### Selection of a crystal from crystals of space group Pmm2 for a set formation energy

To identify which of 10 crystals of space group Pmm2 had a formation energy of -0.85 eV/atom within 0.10 eV/atom, the candidates were calculated individually with r2SCAN in the unnamed plane-wave code.

The table below gives the mean nearest-neighbour distance of every candidate, as known from previous calculations.

| candidate | mean nearest-neighbour distance (Å) |
|---|---|
| Ba2SrZr3O9 | 2.2479 |
| BaSrZrPbO6 | 2.2493 |
| Ga3BSbP3 | 2.2931 |
| Al2GaInP4 | 2.3877 |
| Ba2TiSnO6 | 2.1354 |
| ZrTiNb2Si4 | 2.6075 |
| ZrHf5Ni3Pt3Ge6 | 2.5820 |
| BeCdSeS | 2.2908 |
| Ti2TaMoSi4 | 2.6122 |
| NiIrSi2 | 2.3540 |

For crystals of space group Pmm2, previous results indicated that the mean nearest-neighbour distance and the formation energy mostly rose together, those with a larger mean nearest-neighbour distance having a higher formation energy. This informed the selection.

1. Starting with BaSrZrPbO6, the calculation gave -2.72 eV/atom.
2. Being too low, the result led to the choice of ZrHf5Ni3Pt3Ge6, a crystal with a larger mean nearest-neighbour distance of 2.5820 Å, which yielded -0.93 eV/atom.

The crystal was therefore the one sought, and the search concluded.